Tuning Al2O3 (C2/m) to a wanted lattice parameter a by varying the share of Al replaced by Ga

At what share of Al replaced by Ga does Al2O3 (C2/m) reach a lattice parameter a of 12.4039 Å, to within 0.0300 Å? Calculations with PBE in VASP can settle this. Only the following settings are available for the runs: 0, 25, 50, 75 and 100 %.

I started at 100 %, which gives 12.4682 Å.

Too high on the first try, and that try was already at one end of the range. So the remaining candidates all lie on one side, and the next run uses 50 %, giving 12.1644 Å.

The results at 50 % and 100 % fall on either side of the target. A run at 75 %, between the two, gives 12.3094 Å.

So the search finishes without a setting that works. The target 12.4039 Å lies between the values for the adjacent settings 75 % and 100 %, and neither is within tolerance. 100 % is the nearer of the two at 12.4682 Å. Drawing a straight line between them gives an estimate of about 90 %.